The aim here is to find the thickness of a film with (110) faces at which SrB6 (Pm-3m) has a mean nearest-neighbour distance of 1.8457 Å, give or take 0.0010 Å. Each run uses PET-MAD-S 1.6 in UPET 0.3.1. Runs can be done only at 5.9, 8.9, 11.9 and 14.8 Å, and at no other settings.

At 11.9 Å, the first result is 1.8679 Å. Since the result is above the target and one run cannot show the way, the next run is at 8.9 Å. It comes out at 1.8590 Å.

Since the last step helped but fell short, we continue to 5.9 Å. The result is 1.8461 Å. That falls within tolerance, which finishes the search in three runs.